**Search among crystals that contain nitrogen for a given density**

Among 9 crystals that contain nitrogen, we search for one with a density of 7.1 g/cm³, within 0.4 g/cm³. Candidates are calculated one at a time with BLYP+D3(BJ) in the unnamed plane-wave code. For all candidates, the mean atomic mass is known beforehand:

| candidate | structure | mean atomic mass (u) |
|---|---|---|
| AlN | rock salt | 20.49 |
| GaN | WC type | 41.87 |
| HfN | zinc blende | 96.25 |
| Ta3N | P-3m1 | 139.21 |
| TaN | WC type | 97.48 |
| AlN | zinc blende | 20.49 |
| TaN | P-62m | 97.48 |
| GaN | zinc blende | 41.87 |
| TaN | rock salt | 97.48 |

Among crystals that contain nitrogen, a higher mean atomic mass has mostly gone with a higher density in earlier results. The search uses this as a guide. We start with Ta3N, which gives 16.0 g/cm³. The value is above the target. A candidate with a lower mean atomic mass, GaN (WC type) at 41.87 u, gives 6.8 g/cm³. The result is within tolerance, and the search ends with this crystal after two runs.